**Target bulk modulus within crystals of space group P4mm that contain platinum**

Looking for a bulk modulus of 177.8 GPa within 6.0 GPa among 13 crystals of space group P4mm that contain platinum, calculating one candidate at a time with PBEsol in the unnamed plane-wave code. The table below gives the mean nearest-neighbour distance of each candidate, taken from earlier calculations.

```
candidate  mean nearest-neighbour distance (Å)
CuPtIrRu                                  2.63
PtRhRu2                                   2.65
Al3PtRhRu                                 2.56
Al3CoNiPt                                 2.50
TiNbPtRu                                  2.64
Al3NiPtIr                                 2.55
Al3NiPtRh                                 2.54
PtRhMo2                                   2.68
NbCuPtRu                                  2.64
Al3NiCuPt                                 2.54
PtRhIr2                                   2.68
Cu2AgPt                                   2.54
Pt2SiGe                                   2.48
```

Earlier results for crystals of space group P4mm that contain platinum show that those with a larger mean nearest-neighbour distance mostly have a higher bulk modulus, which helps pick the next candidate. First candidate: Al3NiPtIr, with a bulk modulus of 205.7 GPa. The last result is above the target, so the search moves to a smaller mean nearest-neighbour distance. Al3CoNiPt, with 2.50 Å, gives 190.4 GPa. Since the value exceeds the target, the next candidate is Pt2SiGe, whose mean nearest-neighbour distance is smaller at 2.48 Å. Its result is 183.2 GPa. Good enough. Pt2SiGe comes out at 183.2 GPa, so we stop here after three runs.